Looking for the right maximum zone-centre phonon frequency without LO shift among crystals of space group P-6m2

Among 9 crystals of space group P-6m2, we calculate the maximum zone-centre phonon frequency without LO shift of one candidate at a time with SevenNet-0+D3(BJ) in SevenNet 0.13.0, looking for one within 10.00 cm⁻¹ of 614.22 cm⁻¹.

Earlier calculations already give the bulk modulus of each candidate, as listed below.

| candidate | bulk modulus (GPa) |
|---|---|
| Y2GaInO6 | 155.9 |
| Al2SeS | 20.4 |
| GaTlBi2O6 | 130.4 |
| GaInSe2 | 32.3 |
| GaInBi2O6 | 142.9 |
| GaInTe2 | 25.2 |
| GaInS2 | 37.0 |
| CrMoS4 | 81.5 |
| MoTeSe | 62.5 |

Among crystals of space group P-6m2, a higher bulk modulus has mostly gone together with a higher maximum zone-centre phonon frequency without LO shift in earlier results. That helps decide which candidate to try.

1. CrMoS4 goes first, and its maximum zone-centre phonon frequency without LO shift comes out at 425.90 cm⁻¹.
2. The result is below the target, so we turn to a crystal with a higher bulk modulus, namely Y2GaInO6 (155.9 GPa), which gives 681.81 cm⁻¹.
3. A straight line through the last two results puts the target at a bulk modulus of about 136.2 GPa. Of the crystals left, GaTlBi2O6 comes closest, at 130.4 GPa, and it gives 607.89 cm⁻¹.

This crystal fits the target of 614.22 cm⁻¹, and the search ends here.